## Setting the lattice parameter a of MgZnO2 (Pm) by varying the share of Zn replaced by Cd

The question is which share of Zn replaced by Cd gives MgZnO2 (Pm) a lattice parameter a of 5.97 Å, with a tolerance of 0.02 Å. MACE-MPA-0 calculations in MACE 0.3.16 settle it. The choice is limited to 0, 33.3, 66.7 and 100 %, since calculations are possible at these settings and at no others.

The search begins at 66.7 %, with a result of 5.88 Å.
Since the result is too low and a single run says nothing about direction, 100 % is tried next. The result is 5.96 Å.
Since the result is within the tolerance, the search ends.